## Tuning the net spin moment per atom of Mn6Fe3Si2Ge (P-3m1) by biaxial strain in the (0001) plane

To pin down the biaxial strain in the (0001) plane at which Mn6Fe3Si2Ge (P-3m1) had a net spin moment per atom of 1.971 μB, within 0.004 μB, a series of LAK runs was made in VASP 6.6.1. The calculations started from structures that had already been relaxed with PBEsol. Only a fixed set of settings was available for the simulations: -2.25, -1.5, -0.75 and 0 %.

The initial run was made at 0 % and gave 1.991 μB. Since the first run, at one end of the settings, had landed too high, the remaining candidates all lay on one side of it. The calculation at -1.5 % followed and returned 1.958 μB. The last two runs, joined by a straight line, pointed to roughly -0.91 %. At -0.75 %, the closest setting on offer, the result was 1.980 μB. Neither of the two neighbouring settings, -1.5 % and -0.75 %, gave a result within the tolerance, even though 1.971 μB lay between their values. The best of them was -0.75 %, with 1.980 μB. A straight line between the two results met the target at roughly -1.06 %.